For HfO2 (P4_2/nmc), I searched for the biaxial strain in the (100) plane that gives a density of 10.768 g/cm³, within 0.030 g/cm³. The runs used rev-vdW-DF2 in VASP. The runs are limited to -2.4, -1.2, 0, +1.2 and +2.4 %.

At 0 %, the first result is 10.599 g/cm³.
The current value is too low. The relevant fact here is that stretching a crystal usually lowers its density. Following it, the next setting is -2.4 %. That run gives 10.914 g/cm³.
A straight line through the last two runs reaches the target at about -1.3 %. The nearest available setting is -1.2 %, which gives 10.755 g/cm³.
This is close enough to 10.768 g/cm³. The search ends after three runs.